Which of 9 crystals of space group I-4m2 that contain selenium has a lattice parameter a of 4.067 Å, within 0.009 Å? We calculate the lattice parameter a one candidate at a time with PET-OMat-S+D3(BJ) in UPET 0.3.1.

For every candidate, the mean atomic mass is known in advance. Here they are:

| candidate | mean atomic mass (u) |
|---|---|
| Zn5TeSe4 | 77.0 |
| Cd5TeSe4 | 100.6 |
| MgCd2Se3 | 81.0 |
| Zn5Te3Se2 | 86.8 |
| Hg5TeSe4 | 144.6 |
| ZrHfSe4 | 97.6 |
| Cd3TeSe2 | 103.8 |
| Zn2CdTe2Se | 96.2 |
| Mg3TeSe2 | 59.7 |

For crystals of space group I-4m2 that contain selenium, earlier calculations suggest that the mean atomic mass and the lattice parameter a tend to rise together: a higher mean atomic mass mostly means a larger lattice parameter a. That guides which candidate to try. We start with Hg5TeSe4, which gives a lattice parameter a of 4.429 Å. The result is too high, so the next mean atomic mass should be lower. Cd5TeSe4 has 100.6 u. It gives 4.392 Å. The value lies above the target, and Zn5TeSe4, whose mean atomic mass of 77.0 u is lower, is tried next. The result is 4.071 Å. With that, the crystal we were after is found, after three runs.